# Screening crystals of space group Amm2 by density

To find which of 11 crystals of space group Amm2 comes within 0.30 g/cm³ of a density of 5.83 g/cm³, I ran HSE06 in the unnamed code for one candidate at a time. For every candidate, the mean atomic mass is known in advance:

| candidate | mean atomic mass (u) |
|---|---|
| Al3CoNiCu | 43.7 |
| Hf3Ta5N8 | 97.0 |
| Nb6PbO16 | 44.4 |
| Hf3Nb3B4 | 85.7 |
| Hf2Co4Si3Ge | 75.0 |
| BaSrCu2Ge6 | 78.8 |
| Ta2Co4Si3Ge | 75.5 |
| ZrVW2N2 | 89.6 |
| Hf2Co4SiGe3 | 83.9 |
| Ta5Mo3N8 | 81.5 |
| Ti2Pd3WGe3 | 90.7 |

Among crystals of space group Amm2, a higher mean atomic mass has mostly gone with a higher density in earlier results. That guided the choice here.

The first candidate is Hf2Co4Si3Ge, with a density of 9.40 g/cm³. Too high. I moved to a lower mean atomic mass with Nb6PbO16 (44.4 u), which gives 5.72 g/cm³. This crystal is the one being sought, so the search ends after two runs.